This search looks for the biaxial strain in its plane that brings the film height of AuBr (single layer) to 3.99 Å. A deviation of up to 0.01 Å is accepted. All runs use PBE in Quantum ESPRESSO 7.5. The set of possible settings was limited to -1, 0, +1 and +2 %.

The first run, at −1 %, gives 4.02 Å. Since the first setting lies at one end of the range, a result that is too high leaves only one side open. The search moves to 0 %. This run gives 3.98 Å. The tolerance is met, and the search stops after two runs.